## Finding the biaxial strain in the (0001) plane that gives WN (WC type) the wanted volume per atom

Using WC in Quantum ESPRESSO 7.5, we looked for the biaxial strain in the (0001) plane at which the volume per atom of WN (WC type) comes to 10.399 Å³, allowing a deviation of 0.020 Å³. The available runs are restricted to 0, +1, +2 and +3 %, and intermediate settings were not computed.

A first calculation at 0 % yields 10.156 Å³. The value so far is too low, and since stretching a crystal usually gives it more volume, the next run moved to +1 %, which gave 10.278 Å³. From a straight line through the two latest points, the target should lie at about +2.0 %. The closest setting, +2 %, gives 10.403 Å³. This is within the tolerance, which ends the search after three runs.

A complete list of these runs, in the order in which they were made, is given in the table that follows.

| strain (%) | volume per atom (Å³) |
|---|---|
| 0 | 10.156 |
| 1 | 10.278 |
| 2 | 10.403 |